**Uniaxial stress of NbO2 (I4_1/amd) as a function of strain along [110] under uniaxial stress**

At which strain along [110] under uniaxial stress does the uniaxial stress of NbO2 (I4_1/amd) come to -2.3 GPa, within 0.2 GPa? Runs with PET-MAD-S 1.6 in UPET 0.3.1 were made to find out. The set of settings was fixed in advance at -1, -0.5, +0.5 and +1 %, so runs could be made at these values only.

The first run, at +1 %, gave 2.2 GPa. So far the value had been too high. It is known that more stretching needs more tensile stress. On that basis +0.5 % was chosen next, and it gave 1.1 GPa. From the last two runs, a linear estimate pointed to about -1.05 %. At -1 %, the nearest setting available, the result was -2.2 GPa. This was close enough to -2.3 GPa, and the search was closed after three runs.